# Screening crystals that contain nickel for density

Which of 11 crystals that contain nickel has a density of 14.97 g/cm³, to within 0.20 g/cm³? The density is obtained candidate by candidate from MACE-MPA-0 calculations in MACE 0.3.16.

The mean atomic mass of each candidate is already known and is listed below.

```
candidate           mean atomic mass (u)
CoNi3SiGe3 (Pm)                     60.1
ZnNi2PdSb4 (P2/m)                   97.0
CoNiCu2 (P2/m)                      61.2
CoNiO3 (R3c)                        33.1
In2Ni2SnSb (P-4m2)                  97.9
Co3NiSi8 (R-3m)                     38.3
Fe5CoNiPt (P4/mmm)                  74.0
FeNi3B4 (Pm)                        34.4
Ni2Si3Ge (Pn-3m)                    45.7
ZnCo3Ni3Pd (P4mm)                   65.6
Ni2Pd2Pt3 (R3m)                    130.8
```

Earlier results for crystals that contain nickel show that those with a higher mean atomic mass mostly have a higher density. This trend guides the choice of candidates.

Calculated first, Fe5CoNiPt has a density of 9.93 g/cm³. A result below the target calls for a crystal with a higher mean atomic mass. The next candidate, Ni2Pd2Pt3 (130.8 u), gives 15.00 g/cm³. This crystal is therefore the one sought, and the search ends.